Identification of a crystal of prescribed minimum direct gap among crystals that contain arsenic

The question is which of 14 crystals that contain arsenic has a minimum direct gap of 1.298 eV, within 0.100 eV. Candidates were calculated one after another with PBE using Quantum ESPRESSO 7.5.

For each candidate, the formation energy is known from previous calculations and is shown in the table below.

| candidate | structure | formation energy (eV/atom) |
|---|---|---|
| In6AsP5 | Cm | -0.130 |
| Si2As2O | Cmc2_1 | -0.677 |
| Al2GaSbAs2 | I-4m2 | -0.308 |
| AlAsO4 | I-4 | -1.912 |
| Al3Ga2As2P3 | Cm | -0.503 |
| Al5In2Sb2As5 | R3m | -0.310 |
| Al2Ga3InAs6 | Cm | -0.362 |
| SiAs2O7 | P6_3/m | -1.451 |
| Al2Ga3AsP4 | R3m | -0.484 |
| Ga7AsP6 | Imm2 | -0.414 |
| AlGa7As7P | Cm | -0.363 |
| In5AsP4 | Imm2 | -0.239 |
| Al5SbAs3P | Imm2 | -0.426 |
| PbAs2O6 | P-31m | -1.201 |

In the search, use was made of the tendency, seen in earlier results for crystals that contain arsenic, of a higher formation energy to go mostly with a smaller minimum direct gap.

1. The calculation for Al3Ga2As2P3, taken first, gave 1.719 eV.
2. The target having been exceeded, Al5In2Sb2As5 was chosen for its higher formation energy of -0.310 eV/atom. Its calculation gave 0.261 eV.
3. The two most recent results, joined by a straight line, point to a formation energy of roughly -0.447 eV/atom. Al5SbAs3P, with -0.426 eV/atom, is the nearest remaining candidate, and its calculation gave 1.102 eV.
4. According to a linear estimate, a formation energy of about -0.453 eV/atom is required. The nearest candidate left is Al2Ga3AsP4, at -0.484 eV/atom, which gave 1.328 eV.

With this, the sought crystal was found after four runs in total.